## Crystals that contain germanium: selection by minimum direct gap

The aim was to find which of 13 crystals that contain germanium had a minimum direct gap of 1.3 eV, within 0.1 eV. The minimum direct gap was calculated with PBEsol in VASP 6.6.1 for one candidate at a time. The following table records the mean nearest-neighbour distance of the candidates, taken from calculations made earlier.

```
candidate        structure  mean nearest-neighbour distance (Å)
SiGe                  P2_1                               2.4079
Si2GeO6               C2/c                               1.6488
BaLiAgGeSe4            I-4                               2.5500
SiGeO4               P-3m1                               1.6522
Zr2SiGeO8             Cmmm                               1.8758
HfSi2GeSn2N8            Cm                               1.9048
SrMgGe        half-Heusler                               3.0187
NaInGeF6             F-43m                               1.9987
Al2Ga2GeO8            C2/m                               1.8466
TiSiGeN4                Pm                               1.7978
BaGe3SnO9            P-6c2                               1.8429
Zr2GePbO6           P4/mmm                               2.2200
Si10Ge5Pb               P1                               2.3794
```

Earlier work on crystals that contain germanium had shown a general tendency for a larger mean nearest-neighbour distance to accompany a smaller minimum direct gap, and the search followed this tendency.

The search began with HfSi2GeSn2N8, which gave a minimum direct gap of 1.1 eV. The value lay below the target, so the search moved to a smaller mean nearest-neighbour distance. For Al2Ga2GeO8, with 1.8466 Å, the calculation gave 3.0 eV. To lower the result, a candidate with a larger mean nearest-neighbour distance was selected, namely Zr2SiGeO8 (1.8758 Å). It gave 1.3 eV. This crystal satisfied the requirement of 1.3 eV, and the search closed after three runs.